For Zn3Cd3Te5S (Cm), the biaxial strain in the (001) plane is varied until the mean nearest-neighbour distance reaches 2.589 Å within 0.001 Å. Each run is a Stillinger-Weber calculation in LAMMPS. The data set covers -1.5, -1, -0.5 and 0 % and no intermediate settings.

The search opens with a run at 0 %, which gives 2.602 Å.

It is known that stretching a crystal usually moves its atoms apart. With the current value too high, the next setting is -0.5 %, and it gives 2.598 Å.

The last two runs, joined by a straight line, point to about -1.62 %. The nearest setting available is -1.5 %, and it gives 2.589 Å.

This is within the tolerance, so the search ends here.